Which of 11 films that contain cadmium has an ionisation energy of 6.230 eV, within 0.050 eV? We calculate the ionisation energy one candidate at a time with HSE06@PBE in GPAW. Structural relaxation was done beforehand, with r2SCAN. We start from the band gap of each candidate, known from earlier calculations:

```
candidate         crystal structure    film  band gap (eV)
MgCdTe2(11-20)                  R3m   6.9 Å           2.59
BaCdSbF(100)                 P4/nmm   9.1 Å           1.29
Zn2CdS3(110)                 Cmc2_1  17.5 Å           3.05
ZnCdHgTe3(11-20)               P3m1   6.7 Å           1.94
ZnCdTe2(010)                     Cm   8.8 Å           2.29
Cd3TeSe2(110)                Cmc2_1   8.7 Å           2.20
CdZnS2(11-20)                   R3m   7.9 Å           2.99
Cd2TeSe(11-20)                 P3m1   4.4 Å           2.91
MgCdSeS(11-20)                 P3m1   4.2 Å           3.70
CdGeP2(110)                   I-42d   6.1 Å           1.27
ZnBeCdSe3(11-20)               P3m1   4.0 Å           3.44
```

Among films that contain cadmium, a larger band gap has mostly gone with a higher ionisation energy in earlier results, and this guides which candidate we try.

Candidate one: ZnCdHgTe3(11-20). Result: 5.592 eV. That's too low, so next is a crystal with a larger band gap: MgCdTe2(11-20), at 2.59 eV. It gives 5.920 eV. The linear estimate from the last two results points to a band gap near 3.20 eV. The nearest remaining crystal is Zn2CdS3(110) (3.05 eV), which gives 6.759 eV. Drawing a straight line through the two latest results gives a band gap of about 2.76 eV. We take Cd2TeSe(11-20), at 2.91 eV the closest of those left, and get 6.230 eV. This is the crystal we were looking for, so the search ends here.